## Searching among crystals that contain aluminium for a target band gap

Which of 11 crystals that contain aluminium has a band gap of 3.217 eV, to within 0.090 eV? We calculate the band gap with PBE+D3 in CP2K, one candidate at a time. For each candidate the mean atomic mass is known in advance, as shown in the following table.

| candidate | mean atomic mass (u) |
|---|---|
| BaAlSiH (P3m1) | 48 |
| AlGaIn2S6 (P-6m2) | 52 |
| Al3SbP2 (I-4m2) | 44 |
| Al2SbP2N (I-4m2) | 42 |
| AlH3 (Fd-3m) | 8 |
| AlGaIn2Sb4 (P-4m2) | 102 |
| Al3As2N (Imm2) | 41 |
| Al2AgSn2Sb (P-6m2) | 87 |
| GaAlAs2 (P-4m2) | 62 |
| Ga3AlN4 (Pm) | 37 |
| AlCuAsBr (R3m) | 61 |

For crystals that contain aluminium, previous results suggest that the band gap is mostly smaller where the mean atomic mass is higher. The choice is guided by this.

1. The first candidate is Ga3AlN4, with a band gap of 2.241 eV.
2. The result lies below the target. We therefore move to AlH3, with a lower mean atomic mass of 8 u, and obtain 3.232 eV.

The search is therefore over: this crystal meets the requirement.